This search covers 11 crystals that contain arsenic. It seeks a minimum direct gap of 2.97 eV (tolerance 0.10 eV) and calculates it with PBE in VASP for one candidate at a time.

Known volume per atom of the candidates, from earlier calculations, is listed below.

```
candidate       structure  volume per atom (Å³)
Al4SbAs2P            Amm2                  24.4
SiAs2O7            P6_3/m                  13.4
Al6As5P              P3m1                  23.1
AlGa3InAs5           Imm2                  24.8
Al3In2As4P             Cm                  25.2
CsAsF6                R-3                  18.7
Ga6AsP5                C2                  21.3
YGaAs2               P3m1                  29.1
Al2GaAsN2            P2_1                  14.2
BaSr2AsP             P4mm                  41.8
Li3InMo2As2O14        P-1                  12.5
```

Among crystals that contain arsenic, a larger volume per atom has mostly gone with a smaller minimum direct gap in earlier results, and the choice follows this. YGaAs2 is run first and yields 0.39 eV. Too low. Next comes Al2GaAsN2, with a smaller volume per atom of 14.2 Å³, giving 2.01 eV. That is too low, so a crystal with a smaller volume per atom is next: Li3InMo2As2O14, at 12.5 Å³. It gives 2.90 eV. That matches the target of 2.97 eV, so this is the crystal sought. The search ends after three runs.